Our aim was to identify, among 8 hafnium-doped crystals that contain carbon, a crystal with a change in volume per atom of 2.3 % to within 0.1 %. Each candidate's change in volume per atom was calculated in turn with PBE in GPAW 26.7.0.

Earlier calculations have already given the distance to the site's neighbours for every candidate, and these values are collected in the following table.

```
candidate  crystal structure                                                             defect  mean distance to neighbours (Å)
YC2                     Immm  Hf-doped, +1% biaxial strain in the (100) plane, cell of 24 atoms                             2.53
Ta5NbC6                 P2/m                                         Hf-doped, cell of 24 atoms                             2.28
VGaC2                    R3m                                         Hf-doped, cell of 28 atoms                             2.17
Zr2BC                   R-3m                                         Hf-doped, cell of 28 atoms                             2.39
TiC                rock salt                                         Hf-doped, cell of 32 atoms                             2.23
ZrTaC2                  R-3m                                         Hf-doped, cell of 28 atoms                             2.32
ZrC                rock salt                                         Hf-doped, cell of 32 atoms                             2.34
TiTaNbC3                P3m1                                         Hf-doped, cell of 24 atoms                             2.26
```

Among hafnium-doped crystals that contain carbon, a larger distance to the site's neighbours has generally gone together with a smaller change in volume per atom in earlier results, so the search was steered accordingly. We began with Hf-doped YC2 and obtained a change in volume per atom of -1.7 %. This is too low, so we turned next to a crystal with a smaller distance to the site's neighbours, namely Hf-doped TiC, whose distance to the site's neighbours is 2.23 Å. It gave 1.7 %. Drawing a straight line through the two most recent results points to a distance to the site's neighbours of roughly 2.18 Å. Among the candidates left, Hf-doped VGaC2 lies closest, at 2.17 Å, and its calculation returned 2.4 %. This is the crystal that was sought, so the search ended here after three runs.